At what pressure does the lattice parameter c of PbTiO3 (P4mm) reach 4.71 Å, to within 0.04 Å? Calculations with PBE in CP2K 2026.2 answer the question. Only certain settings are open to the calculations here, namely 0, 4, 8 and 16 GPa.

A first calculation at 4 GPa comes out at 4.21 Å. Because pressure usually shortens the lattice parameters, a value that is too low points towards 0 GPa. Running that setting yields 4.74 Å. The result is within the tolerance, so the search finishes after two runs.